Selecting from films with (110) faces that contain oxygen by ionisation energy

We look for a crystal among 8 films with (110) faces that contain oxygen whose ionisation energy is 5.693 eV, to within 0.090 eV. Each candidate is calculated in turn with r2SCAN, using VASP 6.6.1. Before these calculations, all structures were relaxed with PBEsol.

The following table lists the band gap of each candidate, taken from earlier calculations.

```
candidate       crystal structure                    film  band gap (eV)
Zr3W2O10(110)                   –   7 Å, W at the surface           0.79
SnO2(110)                I4_1/amd                   7.1 Å           2.01
TiO2(110)                I4_1/amd                   6.7 Å           2.58
ZnO(110)              zinc blende                   9.7 Å           1.55
SiO2(110)                  C222_1                   4.3 Å           6.27
La2YCu3O6(110)               C2/m                   3.6 Å           2.14
Cd2As2O7(110)                   –  11 Å, O at the surface           2.57
Lu2Si2O7(110)                C2/m                  10.6 Å           4.71
```

For films with (110) faces that contain oxygen, previous results indicate that the ionisation energy is mostly higher where the band gap is larger. This trend is used to choose candidates.

Starting with SnO2(110), we obtain an ionisation energy of 7.057 eV. That is above the target, so we choose Zr3W2O10(110), whose band gap of 0.79 eV is smaller. It gives 5.245 eV. From a linear estimate through the last two results, the target lies near a band gap of 1.09 eV. The closest remaining candidate is ZnO(110), at 1.55 eV, which gives 6.203 eV. The search was stopped after three runs. Its rule, together with the values obtained, points to a band gap somewhere between 0.79 eV and 1.55 eV, and no untried candidate lies there. The closest result was the one for Zr3W2O10(110), which gave 5.245 eV.